## Screening crystals that contain phosphorus by effective electron mass

The question: which of 12 crystals that contain phosphorus has an effective electron mass of 0.471 mₑ, within 0.030 mₑ? We calculate the effective electron mass with LAK in VASP, one candidate at a time. We start from known values. Earlier calculations give the following minimum direct gaps:

```
candidate  structure  minimum direct gap (eV)
Al3AsPN         Imm2                    1.075
GaBP2          P-4m2                    1.346
GaAlP2         P-4m2                    2.448
NaPCO            R3m                    3.362
In5As4P        I-4m2                    0.436
Al6P5N          P31m                    2.545
NbPO5           C2/c                    3.366
BaZnPF        P4/nmm                    1.079
GaBSbP          P3m1                    1.338
GaBPN           P3m1                    1.026
CsZnP          P-6m2                    1.169
HfZnP2           R3m                    1.980
```

We can use a trend from earlier results. For crystals that contain phosphorus, the effective electron mass is mostly larger where the minimum direct gap is larger.

1. We begin with GaBP2, which gives 0.272 mₑ.
2. Since the result is below the target, we pick Al6P5N, with a larger minimum direct gap of 2.545 eV. Result: 0.396 mₑ.
3. A straight line through the last two results puts the target at a minimum direct gap of about 3.270 eV. Of those left, NaPCO comes nearest (3.362 eV), and it gives 1.386 mₑ.

Let's close this search. Our rule and the runs so far tell us the right crystal should sit between 2.545 eV and 3.362 eV in minimum direct gap. There is no remaining candidate in that interval. Of everything we computed, Al6P5N came closest, with 0.396 mₑ.